Exercise: find the strain along [100] under uniaxial stress for which the volume per atom of TiSn3O8 (Immm) equals 11.993 Å³ to within 0.008 Å³. We use PBE, as implemented in GPAW. The calculations are limited to the settings -4.5, -3, -1.5 and 0 %.

Step 1: run at -4.5 %. The value is 11.885 Å³. The value so far is too low. We know that stretching a crystal usually gives it more volume. This tells us which side to search. The next setting is -1.5 %, and it gives 11.998 Å³. The value matches the target within the tolerance. The search is complete after two runs. For exactly 11.993 Å³, interpolation between the runs suggests about -1.63 %.